### Volume per atom of ZrTi5N4O6 (Cm) as a function of biaxial strain in the (001) plane

Target: a volume per atom of 12.27 Å³ (tolerance 0.02 Å³) for ZrTi5N4O6 (Cm), adjusted through the biaxial strain in the (001) plane. Method: PBE, GPAW 26.7.0. Within this data set, the setting takes the values -1, -0.5, 0, +0.5 and +1 % only.

At 0 %, the first calculation yields 12.15 Å³. The result is too low. The side of the next step is fixed by the fact that stretching a crystal usually gives it more volume, and the run at +1 % gave 12.32 Å³.

From a straight line through the previous two runs, the target is expected at about +0.71 %. The next run was therefore made at +0.5 % and gives 12.23 Å³. The target of 12.27 Å³ lies between the results for the neighbouring settings +0.5 % and +1 %, but neither is within the tolerance. The closest is +0.5 %, with 12.23 Å³. Linear interpolation between the two results reaches the target at about +0.72 %.